A search over biaxial strain in the (100) plane for a chosen band gap of WMoSeS3 (Cm)

The aim was to find the biaxial strain in the (100) plane at which the band gap of WMoSeS3 (Cm) reached 1.022 eV, within 0.010 eV. This was done with r2SCAN+D3(BJ) calculations in VASP. Runs were possible at -0.75, 0, +0.75 and +1.5 % and at no intermediate or further settings.

The first value obtained, at 0 %, was 0.960 eV. The value was too low. Since one run alone did not show which way to go, a second run followed at -0.75 %, giving 1.025 eV. This was within the tolerance, and the search ended there. Interpolating between the runs, exactly 1.022 eV would have been reached at about -0.715 %.